The aim is to find the biaxial strain in the (110) plane at which the volume per atom of Li3Hg (Fm-3m) reaches 17.432 Å³, within 0.030 Å³. Calculations with PBEsol in GPAW answer this. Runs were possible only at the settings -0.8, 0, +0.8 and +1.6 %.

At 0 %, the calculation yields 17.087 Å³.

The result so far is too low. It is known that stretching a crystal usually gives it more volume. The next run therefore uses +0.8 %. It gives 17.249 Å³.

By a linear estimate, the target lies at roughly +1.70 %. The run is made at +1.6 %, the nearest available setting. It returns 17.418 Å³.

This value meets the target of 17.432 Å³ within the tolerance. The search is complete.